Goal: find the strain along [010] under uniaxial stress at which the density of TaGa (Cmmm) equals 12.410 g/cm³ to within 0.006 g/cm³. Method: MACE-MPA-0 calculations in MACE. Runs can be done at -3, -1.5, 0, +1.5 and +3 %, and at no other setting.

Starting at 0 %, the calculation gives 12.391 g/cm³. At this point the result is too low. It is known that stretching a crystal usually lowers its density. Applying this, the next setting is −3 %, and the run gives 12.428 g/cm³.

A straight line through the last two runs reaches the target at about −1.5 %. The nearest available setting is −1.5 %, and it gives 12.413 g/cm³. This lies within the tolerance around the target, and the search is complete after three runs.

For reference, the runs described so far are given below in the order of calculation.

| strain (%) | density (g/cm³) |
|---|---|
| 0 | 12.391 |
| −3 | 12.428 |
| −1.5 | 12.413 |